This section describes how I searched for the pressure at which the lattice parameter a of Sc2AlGaO6 (Cm) equals 11.7093 Å within 0.0200 Å, with calculations at the MACE-MPA-0 level in MACE 0.3.16. Only 0, 4, 8 and 12 GPa can be used as settings.

A first run at 0 GPa results in 12.0173 Å.

The value so far is too high. Since pressure usually shortens the lattice parameters, I moved to 8 GPa, which gave 11.7098 Å. This falls within the tolerance, which ends the search after two runs.